# Finding a wanted elastic constant C33 among crystals that contain palladium

Among 14 crystals that contain palladium, I searched for one with an elastic constant C33 of 331 GPa, within 10 GPa. The calculations used PBE in CP2K, one candidate per run. Here is the formation energy of each candidate, taken from earlier calculations.

```
candidate,structure,formation energy (eV/atom)
AgAuPd6Sn4,P-3m1,-0.2867
PdIrGe,P4/nmm,-0.1893
LaPd2Sn,P4/mmm,-0.6237
PdRu,P4/mmm,0.2677
CoPd2Si6,I4/mmm,-0.2427
MnPd,P4/mmm,-0.3835
BaPd2AsP,P4mm,-0.7401
NiPdSi4,R-3m,-0.2126
PdW,P4/mmm,0.1158
SrGa2Pd2,I4/mmm,-0.6726
Li2PdH4,I4/mmm,-0.2936
Pd8PI,P-4,-0.1172
Pd2SiGe,P4/mmm,-0.2143
ZrTiPd2Sn2,P-4m2,-0.6100
```

Earlier results tell us something about crystals that contain palladium. When the formation energy is higher, the elastic constant C33 is mostly higher too. I relied on that.

Pd8PI came first. Its elastic constant C33 is 132 GPa.

The result is below the target. I moved to a crystal with a higher formation energy, PdRu with 0.2677 eV/atom. It comes out at 326 GPa.

So this is the crystal that meets 331 GPa.